Biaxial strain in the (001) plane needed for a chosen effective electron mass in Si2GeN4 (Cc)

We look for the biaxial strain in the (001) plane at which Si2GeN4 (Cc) has an effective electron mass of 0.721 mₑ. A deviation of up to 0.002 mₑ is accepted. Each run is a GFN1-xTB calculation with tblite. Runs can be done at -2, -1, 0, +1 and +2 % and nowhere else. Any answer has to come from one of these settings.

The search begins at +1 %, with a result of 0.674 mₑ. We are below the target. With one point the direction is unclear, so the next run is at 0 %. It yields 0.701 mₑ. From a linear estimate, the target lies at about −0.7 %. We pick −1 %, the nearest available setting, and get 0.718 mₑ. Not far enough yet. Continuing in the same direction, we try −2 %. This gives 0.722 mₑ. That is within the tolerance of the target. The search ends here. An interpolation between runs places the exact value of 0.721 mₑ at about −1.75 %.